# MgZn3SeS3 (Cm): finding the thickness of a film with (010) faces that gives a target electron affinity

The aim is to find the thickness of a film with (010) faces at which the electron affinity of MgZn3SeS3 (Cm) reaches 3.581 eV, within 0.010 eV. Calculations with PBEsol in GPAW 26.7.0 are used to answer this. Only the settings 3.9, 5.8, 7.8 and 9.7 Å were available for the runs.

At 3.9 Å, the first calculation gives a value of 3.220 eV. The opening run sat at one end of the available settings, and the value it produced was too low. The remaining candidates all lie on one side, so 5.8 Å comes next. Its result is 3.423 eV.

The last step went in the right direction but not far enough, so the next run is at 7.8 Å, further on. It gives 3.546 eV. Moving on in the same direction, the next run at 9.7 Å yields 3.579 eV, as the previous step was not large enough. This is within the tolerance of the target, so the search ends here.